## Screening crystals that contain silicon for a given effective hole mass

The question is which of 11 crystals that contain silicon has an effective hole mass of 2.514 mₑ, within 0.090 mₑ. The effective hole mass was calculated for one candidate at a time, with WC in SIESTA. Before these calculations, the structures were relaxed with a different method, r2SCAN. From earlier calculations, the minimum direct gap is already available for all candidates:

```
candidate     structure  minimum direct gap (eV)
SiGeSn2O8          Cmmm                    1.309
SiPbO3             Amm2                    1.308
NbRhSi     half-Heusler                    0.756
Si4GeSnN8            Pm                    2.994
KAlSiO4            P6_3                    4.800
HfSi4GeN8            Pm                    2.877
HfSiSn2O8          Cmmm                    2.030
KScSiO4            P6_3                    4.522
Si5GeN8              Cc                    4.338
KGaSiO4            P6_3                    4.139
Sr2Si              Pnma                    0.325
```

As a guide, earlier results for crystals that contain silicon suggest that a larger minimum direct gap usually goes with a larger effective hole mass, and candidates are chosen on that basis.

1. The first candidate is SiGeSn2O8, with a calculated effective hole mass of 1.378 mₑ.
2. That is too low, so the next candidate should have a larger minimum direct gap: KGaSiO4, at 4.139 eV. It gave 2.485 mₑ.

With this result, the crystal sought has been found, after two runs.